The target is a longitudinal speed of sound of 5.903 km/s with a tolerance of 0.100 km/s, among 11 crystals that contain titanium. Calculations use PET-OMat-S in UPET 0.3.1, one candidate at a time. Each candidate's volume per atom is already available from earlier calculations, as shown here.

| candidate | volume per atom (Å³) |
|---|---|
| HfTi2CN2 (P-3m1) | 10.599 |
| ZrTi6C2N5 (Cm) | 10.213 |
| TiWSi4 (Amm2) | 14.173 |
| TiCo4Mo (Pmma) | 12.102 |
| Ti2SiC (Pmn2_1) | 12.279 |
| Hf2TiSiO8 (I-4m2) | 11.658 |
| TiTa2Nb3C6 (Pm) | 11.175 |
| Zr2TiPtSi4 (Pm) | 16.289 |
| TiCo2Mo (Heusler) | 13.472 |
| TiNbO4 (Pc) | 11.570 |
| TiAl2 (fluorite) | 19.902 |

Earlier results for crystals that contain titanium show that those with a larger volume per atom mostly have a lower longitudinal speed of sound. This guides the choice.

The first calculation, for Hf2TiSiO8, gives a longitudinal speed of sound of 6.821 km/s.

The last result is above the target, so TiWSi4 follows, whose volume per atom of 14.173 Å³ is larger. It yields 6.029 km/s.

This is too high, so the next candidate has a larger volume per atom: Zr2TiPtSi4, at 16.289 Å³. It gives 5.547 km/s.

The search is complete without a hit. Its guiding rule, applied to the results, places the volume per atom of the wanted crystal between 14.173 Å³ and 16.289 Å³. All untried candidates fall outside this window. The closest value, 6.029 km/s, was found for TiWSi4.